A screen of crystals that contain lithium for a desired basal-plane lattice thermal conductivity at 300 K

The question addressed here is which of 9 crystals that contain lithium has a basal-plane lattice thermal conductivity at 300 K of 4.1 W/(m K), within 0.6 W/(m K). The basal-plane lattice thermal conductivity at 300 K is calculated with PBEsol in VASP 6.6.1 for one candidate at a time.

The table below gives the Debye temperature of the candidates, taken from earlier calculations.

```
candidate          elastic Debye temperature (K)
CsLiSe (P4/nmm)                              188
RbLiSe (P4/nmm)                              221
Li4BrN (R-3m)                                466
KLiSe (P4/nmm)                               271
LiNbO3 (R3c)                                 573
LiNbS2 (P6_3/mmc)                            499
LiInS2 (R-3m)                                366
LiAlO2 (P4_12_12)                            662
KLiZnTe2 (I-4m2)                             175
```

Earlier results for crystals that contain lithium show that those with a higher Debye temperature mostly have a higher basal-plane lattice thermal conductivity at 300 K, and this trend guides the choice of candidates.

Starting with LiAlO2, the calculation gives a basal-plane lattice thermal conductivity at 300 K of 15.8 W/(m K). With the value too high, the next choice is LiInS2, which has a lower Debye temperature of 366 K and gives 2.5 W/(m K). Since this is too low, a crystal with a higher Debye temperature is taken next: Li4BrN, with a Debye temperature of 466 K, which gives 3.4 W/(m K). From a straight line through the last two results, the target should correspond to a Debye temperature of roughly 544 K, and the nearest remaining candidate, LiNbO3 with 573 K, gives 3.8 W/(m K). This crystal is therefore the one that was sought, and the search ends here.